Which of 10 crystals of space group P-6m2 that contain copper has a mean nearest-neighbour distance of 2.483 Å, within 0.030 Å? To answer this, MACE-MPA-0 calculations in MACE were run for one candidate at a time. Known values of the mean atomic mass for the candidates were as follows.

```
candidate   mean atomic mass (u)
CoCu                          61
AlCu6Rh                       64
Ga2InCuO4                     48
InCu3PdBi                    103
ScTlCu2O4                     55
GaInNi2Cu2                    72
Ni3CuBi2                     110
GaCuO2                        41
Rb4CuPBr3                     75
La2CuAgSi2                    84
```

The search drew on earlier results for crystals of space group P-6m2 that contain copper, in which a higher mean atomic mass mostly coincided with a larger mean nearest-neighbour distance. The first candidate was Rb4CuPBr3, with a calculated mean nearest-neighbour distance of 3.154 Å. The result lay above the target. The next candidate, GaCuO2, had a lower mean atomic mass (41 u) and gave 2.055 Å. Linear estimate of the mean atomic mass at the target: about 54 u. Nearest remaining candidate: ScTlCu2O4 (55 u). Result: 1.937 Å. ScTlCu2O4 did not follow the rule of thumb: its result moved away from the target. Factors besides the mean atomic mass played a part, and further candidates were calculated. Since the value fell short of the target, AlCu6Rh was chosen for its higher mean atomic mass of 64 u. Its result was 2.596 Å. A linear estimate from the last two results placed the target near a mean atomic mass of 62 u. The closest candidate left was CoCu, at 61 u, which gave 2.479 Å. The match was found here, after five runs.